Which of 11 crystals that contain platinum has a mean nearest-neighbour distance of 2.6908 Å, within 0.0100 Å? The mean nearest-neighbour distance is calculated with PBEsol in VASP 6.6.1, one candidate at a time.

For every candidate the mean atomic mass is known in advance. It is given in the table below.

| candidate | structure | mean atomic mass (u) |
|---|---|---|
| Al10Cu3PtRh | Pm | 50.56 |
| TaPt | P4/nmm | 188.01 |
| Pd2PtIrGe4 | Pm | 111.33 |
| CoCuPtMo9 | P4mm | 98.43 |
| PdPtTe4 | P2/m | 135.32 |
| PtPbTeSe | R3m | 152.21 |
| Ni2Pt2WMo3 | Pmm2 | 122.40 |
| LaSmPt2Rh2 | Imm2 | 147.54 |
| Eu2AuPt | Heusler | 173.99 |
| PdPtIr2Si2Ge2 | Pm | 110.92 |
| MnCuPt | P3m1 | 104.52 |

The choice is guided by a trend seen earlier for crystals that contain platinum. Those with a higher mean atomic mass mostly show a larger mean nearest-neighbour distance. The first candidate is LaSmPt2Rh2, with a mean nearest-neighbour distance of 2.8379 Å. Since the value lies above the target, we take Ni2Pt2WMo3, whose mean atomic mass is lower at 122.40 u. Its result is 2.6674 Å. A linear estimate through the last two points gives a mean atomic mass of about 125.85 u. The remaining crystal closest to that is PdPtTe4, at 135.32 u. It comes out at 2.6876 Å. Since this lies within the tolerance, the search ends with this crystal.